### Finding a target Debye temperature among crystals of space group Pmm2 that contain selenium

Sought here is a crystal among 10 crystals of space group Pmm2 that contain selenium with a Debye temperature of 189 K, within 4 K. Values come from LDA in CP2K 2026.2, one candidate at a time. Each candidate's mean atomic mass is known in advance and listed below.

```
candidate  mean atomic mass (u)
ZnCdTeSe                   96.1
InCuSeS                    72.3
Cd4TeSe3                  101.8
Zn4TeSe3                   78.3
GeSnTeSe                   99.5
Cd4Te3Se                  113.9
ZnHgTeSe                  118.1
Zn4Te3Se                   90.4
CdHgSeS                   106.0
Hg4TeSe3                  145.9
```

For crystals of space group Pmm2 that contain selenium, a higher mean atomic mass has mostly gone with a lower Debye temperature in earlier results. The choice is guided by that.

Starting with Cd4Te3Se gives 170 K. With the value too low, CdHgSeS is tried next for its lower mean atomic mass of 106.0 u. Result: 174 K. Linear estimate: a mean atomic mass near 76.4 u. The closest remaining candidate is Zn4TeSe3 at 78.3 u, which yields 269 K. Drawing a straight line through the last two points suggests a mean atomic mass of roughly 101.6 u, so Cd4TeSe3 (101.8 u) is next. It gives 181 K. From the last two results, a straight line points to a mean atomic mass near 99.7 u. Running GeSnTeSe, at 99.5 u, gives 191 K. That matches the target of 189 K, so this is the crystal the search was looking for. Total: five runs.